Which of 13 crystals that contain nitrogen has a formation energy of 0.3455 eV/atom, within 0.0500 eV/atom? To answer this, we run rev-vdW-DF2 calculations in Quantum ESPRESSO, one candidate at a time.

Earlier calculations give the volume per atom of each candidate, as listed below.

| candidate | structure | volume per atom (Å³) |
|---|---|---|
| AlB3N4 | P-6m2 | 10.764 |
| GaB3PN3 | P-6m2 | 13.626 |
| B2PN | Pmm2 | 12.534 |
| AlBN2 | Cm | 9.096 |
| B3PN2 | R32 | 12.571 |
| Ga5BN6 | P-62m | 12.863 |
| AuBiNCl | R3m | 19.800 |
| GaB5P3N3 | P-6m2 | 13.287 |
| CuBiNCl | R3m | 17.650 |
| GaBAsN | Amm2 | 16.720 |
| B6PN5 | P-62m | 10.050 |
| BeSiN2 | P-6m2 | 9.584 |
| InB3As2N2 | Pmm2 | 14.614 |

Among crystals that contain nitrogen, a larger volume per atom mostly goes with a higher formation energy, according to earlier results. This guides which candidate I pick next.

We start with B3PN2, whose formation energy comes out at -0.6607 eV/atom.

This is below the target, so we pick a crystal with a larger volume per atom next: GaBAsN, with a volume per atom of 16.720 Å³. It gives -0.2391 eV/atom.

Since the last value is too low, the next candidate is AuBiNCl, with a larger volume per atom of 19.800 Å³. We obtain 0.3566 eV/atom.

That is close enough to 0.3455 eV/atom, and the search ends with this crystal.